For 12 crystals that contain hafnium, the question is which one reaches a minimum direct gap of 2.967 eV within 0.200 eV. One candidate after another is calculated with WC, using GPAW 26.7.0.

For each candidate, the mean nearest-neighbour distance is known from earlier calculations and is given here.

| candidate | structure | mean nearest-neighbour distance (Å) |
|---|---|---|
| HfO2 | fluorite | 2.186 |
| HfO2 | P4_2/mnm | 2.087 |
| BaSrHfTiO6 | F-43m | 2.155 |
| HfGeO3 | cubic perovskite | 2.205 |
| HfSiO4 | Cmmm | 1.854 |
| Hf3N4 | Fd-3m | 2.107 |
| HfSiO4 | P-6m2 | 1.706 |
| Zr3HfO8 | P-4m2 | 2.069 |
| Li2HfPbSe4 | Pmm2 | 2.703 |
| Li2HfF6 | P-31m | 2.019 |
| HfInAu | half-Heusler | 2.770 |
| Y2Hf2O7 | Fd-3m | 2.117 |

For crystals that contain hafnium, earlier results indicate that the minimum direct gap is mostly smaller where the mean nearest-neighbour distance is larger. This trend guides the choice.

As a starting point, Zr3HfO8 is calculated, giving a minimum direct gap of 4.115 eV. The value is above the target. Moving to a larger mean nearest-neighbour distance, the search turns to HfGeO3 (2.205 Å), which gives 1.828 eV. According to a linear estimate from the last two results, the target corresponds to a mean nearest-neighbour distance of about 2.137 Å. The nearest remaining candidate is BaSrHfTiO6, at 2.155 Å, which yields 2.472 eV. Since the result falls short of the target, the next candidate is HfO2 (P4_2/mnm), with a smaller mean nearest-neighbour distance of 2.087 Å. Its result is 3.832 eV. A linear estimate puts the target at a mean nearest-neighbour distance of about 2.130 Å. Of the remaining crystals, Y2Hf2O7 is nearest, at 2.117 Å, and it yields 3.009 eV. Since its value falls within the tolerance, this crystal is the one sought.